Tuning the band gap of Al3InAs4 (Amm2) by biaxial strain in the (010) plane

Calculations with PBE0@PBE in GPAW are used to find the biaxial strain in the (010) plane at which the band gap of Al3InAs4 (Amm2) comes to 2.50 eV, to within 0.01 eV. All calculations used structures that had previously been relaxed with PBEsol. Calculations are available only at -1.5, -1, -0.5 and 0 %.

A first calculation at 0 % yields 2.58 eV. A value that is too high at the very edge of the range leaves only one direction open. Accordingly, -0.5 % is tried next, with a result of 2.55 eV. A straight line through the two most recent results suggests the target near -1.33 %. The closest available setting is at -1.5 %, and there the value is 2.43 eV. A straight line through the last two runs reaches the target at about -0.92 %. The nearest available setting lies at -1 %, where the result is 2.51 eV. This is within the tolerance of the target, and the search ends here.